### Finding the biaxial strain in the (0001) plane that gives MnFe2Ni9 (P-3m1) a chosen maximum atomic spin moment

At what biaxial strain in the (0001) plane does the maximum atomic spin moment of MnFe2Ni9 (P-3m1) reach 3.19 μB, to within 0.01 μB? We answer this with calculations using PBE in SIESTA. We did not relax the structures with the same method: that step had already been done with PBEsol. Only the settings -3, -1.5, 0, +1.5 and +3 % are open to calculation, and no values in between can be tried.

The search opens with a run at 0 %, which gives 3.12 μB.

This is too low, and a single run does not tell us which way to go. A second run at -1.5 % gives 3.06 μB.

A straight line through the last two runs reaches the target at about +1.7 %. The nearest setting available is +1.5 %, which gives 3.19 μB.

This meets the tolerance, and no further runs are needed.

To keep track of the procedure, the table below shows every run in turn, from the first to the last.

| strain (%) | max. spin moment of an atom (μB) |
|---|---|
| 0 | 3.12 |
| -1.5 | 3.06 |
| 1.5 | 3.19 |